### A crystal with a set Young's modulus among crystals of space group P4/mmm that contain zinc

Goal: find among 8 crystals of space group P4/mmm that contain zinc one with a Young's modulus of 106 GPa within 3 GPa. Candidates are calculated one after another using PBEsol in GPAW. Known formation energies from earlier calculations, listed by candidate:

| candidate | formation energy (eV/atom) |
|---|---|
| ZnRu2Si | -0.3675 |
| ZnPd | -0.5749 |
| Mg2ZnCdO4 | -1.8886 |
| ZnNi | -0.2745 |
| MnZn2 | 0.2633 |
| ZrZn2In | -0.3428 |
| ZnPt | -0.5705 |
| MnZn2Au | -0.0493 |

The search relies on earlier results for crystals of space group P4/mmm that contain zinc. In these, the Young's modulus is mostly lower where the formation energy is higher.

The first candidate is ZrZn2In. Its Young's modulus comes out as 164 GPa.

The value is too high, so the search moves to a higher formation energy. MnZn2 has 0.2633 eV/atom, and its result is 104 GPa.

This crystal fits. The search is complete after two runs.